### Search over pressure for a set lattice parameter c in NbNiSi4 (F222)

At what pressure does the lattice parameter c of NbNiSi4 (F222) reach 8.928 Å, within 0.007 Å? Calculations with PBE in VASP answer this. The settings that can be computed are 0, 2, 4, 6 and 8 GPa.

The first calculation is done at 0 GPa. It gives 8.964 Å. A value that is too high calls for a change of setting. It is known that pressure usually shortens the lattice parameters. This points to 4 GPa. With 4 GPa, the value is 8.893 Å.

A linear estimate from the last two runs puts the target near 2.0 GPa. The run is made at 2 GPa, the closest available setting. The result is 8.928 Å. The result meets the target within the tolerance. No further runs are needed.

The table below lists every run in chronological order.

| pressure (GPa) | c (Å) |
|---|---|
| 0 | 8.964 |
| 4 | 8.893 |
| 2 | 8.928 |